Looking through crystals of space group Pm to match a required density

I wanted to find out which of 9 crystals of space group Pm had a density of 8.31 g/cm³, within 0.10 g/cm³. The candidates were calculated one at a time with PBE+D3(BJ) in VASP.

The following table lists the candidates with their mean atomic mass, which did not need to be calculated.

| candidate | mean atomic mass (u) |
|---|---|
| TiPtTe2Se2 | 109.3 |
| Pt2TeSeS2 | 110.1 |
| PdPtTe2S2 | 103.5 |
| HfMoS4 | 67.1 |
| Sb2As2Te5Se | 111.0 |
| TiVTe2Se2 | 85.3 |
| GeSn3Se7S | 84.5 |
| InBiSb6Te12 | 129.3 |
| AlInB6P4N4 | 24.2 |

For crystals of space group Pm, earlier results had shown that a higher mean atomic mass mostly went with a higher density. The next candidate was chosen with this in mind.

1. I started with Pt2TeSeS2, which gave 9.45 g/cm³.
2. To bring the value down, a candidate with a lower mean atomic mass was needed. The choice was TiVTe2Se2, at 85.3 u, and its result was 6.39 g/cm³.
3. The last two results, joined by a straight line, pointed to a mean atomic mass of about 100.9 u. The next candidate was therefore PdPtTe2S2, with 103.5 u, and it gave 8.59 g/cm³.

The search was stopped because no untried candidate had a mean atomic mass between 85.3 u and 103.5 u, which was the range where the results and the search rule placed the wanted crystal. The nearest value found was 8.59 g/cm³, for PdPtTe2S2.